At which biaxial strain in its plane does the mean nearest-neighbour distance of WS2 (single layer) reach 2.4168 Å, within 0.0006 Å? We answer this with a series of WC calculations in SIESTA 5.4.2. Because the runs could be performed only at -1, -0.5, 0, +0.5 and +1 %, the search for the wanted value is restricted to these settings.

We begin at 0 %, which yields 2.4107 Å. The value so far was too low. Because stretching a crystal usually moves its atoms apart, the next run used +0.5 %, which gave 2.4139 Å. From the last two runs, a linear estimate puts the target at roughly +0.95 %. At +1 %, the closest setting available, the result is 2.4171 Å. The value is therefore acceptable, and the search concludes after three runs in total.